### Finding the strain along [001] under uniaxial stress that gives TaP (I4_1md) a chosen transverse strain

For TaP (I4_1md), the aim is a transverse strain of 0.254 %, within 0.050 %. The strain along [001] under uniaxial stress is varied, and each setting is calculated with LDA in GPAW 26.7.0. Calculations are available only at -2, -1, +1 and +2 %.

At +1 %, the first calculation gives -0.263 %. Because a crystal that is stretched in one direction usually shrinks across it, the search can respond to a value that is too low in a definite way. It continues with -1 %. That run gives 0.262 %. This lies within the tolerance of the target, and the search ends.